Question: which pressure brings the lattice parameter a of Re (hcp) to 2.755 Å, within 0.001 Å? We use EAM calculations in LAMMPS 22 Jul 2025 to find out. Only the settings 0, 2.5, 5, 7.5 and 10 GPa can be used for the runs.

At 10 GPa, the first run gives 2.738 Å. So far the result is too low. We use a known fact here: pressure usually shortens the lattice parameters. This points to 5 GPa, which gives 2.749 Å. A straight line through the last two runs reaches the target at about 2.3 GPa. The nearest available setting is 2.5 GPa. It gives 2.755 Å. This lies within the tolerance. The search took three runs.

All runs are collected in the following table, in the order in which they were made.

```
pressure (GPa),a (Å)
10,2.738
5,2.749
2.5,2.755
```